Target for this search: a lattice parameter c of 10.7723 Å for Ge3SnSe3S (Pm), within 0.0200 Å, set by choosing the pressure. The runs are done with rev-vdW-DF2 in VASP 6.6.1. We can run the calculations at 0, 1, 2 and 4 GPa, and at no other settings.

At 0 GPa, the first result is 11.0469 Å. So far the result is too high. It is known that pressure usually shortens the lattice parameters. Following this, the search moves to 1 GPa and obtains 10.9351 Å. Next, 2 GPa is chosen as the setting nearest to 2.5 GPa, where a straight line through the last two runs meets the target. It gives 10.8462 Å. That step went the right way but not far enough, so the next run is at 4 GPa. It gives 10.7215 Å. The search ends without a setting that meets the tolerance. Results for the neighbouring settings 2 GPa and 4 GPa bracket 10.7723 Å, yet both miss it. Closest is 4 GPa, with 10.7215 Å, and linear interpolation places the target near 3.2 GPa.

In the table that follows, each run described so far is listed in the order in which it was made.

| pressure (GPa) | c (Å) |
|---|---|
| 0 | 11.0469 |
| 1 | 10.9351 |
| 2 | 10.8462 |
| 4 | 10.7215 |